We want a crystal with a density of 6.375 g/cm³, give or take 0.300 g/cm³, from a set of 9 crystals of space group P4/mmm. Each candidate gets its own PBE+rVV10L calculation in VASP 6.6.1.

Already known for all candidates is the mean atomic mass, listed below.

\begin{tabular}{lr}
\hline
candidate & mean atomic mass (u) \\
\hline
TaAl & 103.97 \\
HfMoSe4 & 98.39 \\
NiPtMo6 & 103.68 \\
NaGaO2 & 31.18 \\
TiNbC2 & 41.20 \\
HfWO4 & 71.05 \\
MnPt & 125.01 \\
TaW2Mo & 161.15 \\
HfNbC2 & 73.85 \\
\hline
\end{tabular}

We can use a trend seen before in crystals of space group P4/mmm: a higher mean atomic mass mostly comes with a higher density. It points to the next candidate. The first candidate is TaW2Mo. Its density comes out at 16.330 g/cm³. The result is too high. We move to TiNbC2, whose mean atomic mass is lower at 41.20 u, and get 6.333 g/cm³. This crystal meets the target, and we stop.